Identifying a crystal of specified formation energy among crystals of space group I-42m

Which of 8 crystals of space group I-42m has a formation energy of -1.56 eV/atom, to within 0.10 eV/atom? To answer this, candidates are calculated one after another with MACE-MPA-0 in MACE 0.3.16. Values of the volume per atom from earlier calculations are listed below for all candidates.

```
candidate	volume per atom (Å³)
MgAu2GeS4	22.6
BaZrAl2O6	11.2
Mn2GaAgTe4	32.2
In4SbP3	28.7
KScNb2O6	12.5
Mn2InAgTe4	33.7
Cu3BiTe4	29.5
MgHfAl2O6	9.7
```

Earlier results for crystals of space group I-42m show that those with a larger volume per atom mostly have a higher formation energy. This guides the choice of candidates.

The search begins with Mn2GaAgTe4, which gives -0.25 eV/atom.

The value is above the target. A smaller volume per atom is therefore sought, and MgAu2GeS4 (22.6 Å³) is calculated next, giving -0.38 eV/atom.

Since the result is too high, the search moves to a smaller volume per atom. The candidate BaZrAl2O6, whose volume per atom is 11.2 Å³, gives -3.00 eV/atom.

Since the result is too low, the search moves to a larger volume per atom. The candidate KScNb2O6, whose volume per atom is 12.5 Å³, gives -2.64 eV/atom.

No untried candidate has a volume per atom between 12.5 Å³ and 22.6 Å³, which is the range indicated by the results so far and by the rule guiding the search. The search is therefore closed after four runs. The closest result was -2.64 eV/atom, for KScNb2O6.